At which pressure does the lattice parameter c of NbAl2 (I4/mmm) reach 10.158 Å, within 0.010 Å? Calculations with PBE in CP2K answer this. Runs can only be done at 0, 3, 6 and 9 GPa. Nothing in between is available.

At 9 GPa, the first calculation yields 9.949 Å.

We know that pressure usually shortens the lattice parameters. With the value so far too low, the next setting to try is 3 GPa. It gives 10.077 Å.

A straight line through the last two runs reaches the target at about -0.8 GPa. The nearest available setting is 0 GPa, which gives 10.152 Å.

The target of 10.158 Å is met within the tolerance, and the search finishes after three runs.